Screening crystals that contain oxygen by volume per atom

This search covers 13 crystals that contain oxygen. The target is a volume per atom of 10.4 Å³, within 0.1 Å³. We run r2SCAN in GPAW 26.7.0 for one candidate at a time.

The mean atomic mass of each candidate is already known. It is listed below.

```
candidate           mean atomic mass (u)
PbZrO3 (P4mm)                         69
SrHfO3 (I4/mcm)                       63
MnCO3 (R-3c)                          23
MnSO4 (Cmcm)                          25
La2Ti2O7 (Fd-3m)                      44
ZrSnO3 (P4mm)                         52
Mg4WSiO8 (P3m1)                       31
Li2ScRhO4 (P-3m1)                     28
MgZnCd2O4 (Pm)                        47
BaHfSO2 (P4/mmm)                      76
ZrHf2SiO8 (Pm)                        50
LuTaO4 (P-4m2)                        70
SrCaZrTiO6 (F-43m)                    36
```

Which candidate comes next? For crystals that contain oxygen, earlier results help. A higher mean atomic mass there mostly means a larger volume per atom. For BaHfSO2, the first candidate, the volume per atom is 18.2 Å³. The result is too high. Next comes a crystal with a lower mean atomic mass. We take MnCO3 (23 u) and get 10.4 Å³. The search ends here, after two runs. This is the crystal we looked for.